We seek, among 12 films that contain iodine, a crystal whose electron affinity equals 2.60 eV to within 0.09 eV. Each candidate is computed in turn with PBE in GPAW 26.7.0. Earlier calculations give the mean nearest-neighbour distance of each candidate, as listed below.

| candidate | crystal structure | film | mean nearest-neighbour distance (Å) |
|---|---|---|---|
| CsI(110) | CsCl type | 13.2 Å | 3.985 |
| BiSeI(010) | Pnma | 8.4 Å | 2.802 |
| KNa2I3(001) | – | 11 Å, Na at the surface | 3.325 |
| InTlI2(010) | – | 12 Å, Tl at the surface | 3.375 |
| Na5I2Cl3(100) | C2/m | 6.1 Å | 2.689 |
| CsRbI2(11-20) | R-3m | 5.4 Å | 3.591 |
| Cs2RbNaI4(11-20) | – | 11 Å, Na at the surface | 3.401 |
| Na3I2Cl(11-20) | P-3m1 | 8.8 Å | 2.919 |
| CsK2I3(110) | – | 10 Å, K at the surface | 3.825 |
| Cs2KI3(001) | – | 11 Å, Cs at the surface | 3.598 |
| Cs2SnI6(111) | Fm-3m | 20.9 Å | 3.189 |
| Cs2IF(11-20) | R-3m | 4.8 Å | 3.061 |

The choice of candidates relies on a trend from earlier results for films that contain iodine: a larger mean nearest-neighbour distance mostly goes with a smaller electron affinity.

The first candidate, CsI(110), gives an electron affinity of 1.60 eV.

A smaller mean nearest-neighbour distance is needed, and Cs2KI3(001) (3.598 Å) is calculated next, returning 1.15 eV.

For Cs2KI3(001), the value departs from the target despite the guidance from mean nearest-neighbour distance. Other factors evidently matter, and the search goes on. Since the value is too low, Cs2IF(11-20) is tried next, having a smaller mean nearest-neighbour distance of 3.061 Å. It yields 1.54 eV.

Next is Na5I2Cl3(100), whose mean nearest-neighbour distance of 2.689 Å is smaller. Its result is 2.58 eV.

The result matches the target of 2.60 eV, so this crystal is the one sought.